The task is to find the thickness of a film with (001) faces that brings the band gap of Na2S (Pnma) to 1.922 eV, within 0.002 eV. Each run is a PBEsol calculation in GPAW 26.7.0. Runs are available only at 4.2, 8.3, 12.5 and 16.6 Å.

The starting point is 16.6 Å. There the value is 1.927 eV. The search starts at the edge of the range of settings. That first value is already too high. So every remaining candidate lies on one side. Next comes 8.3 Å. The result is 1.914 eV. The target is bracketed by 8.3 Å and 16.6 Å. A run at 12.5 Å, inside that range, gives 1.923 eV. That result is close enough to the target of 1.922 eV. The search stops here.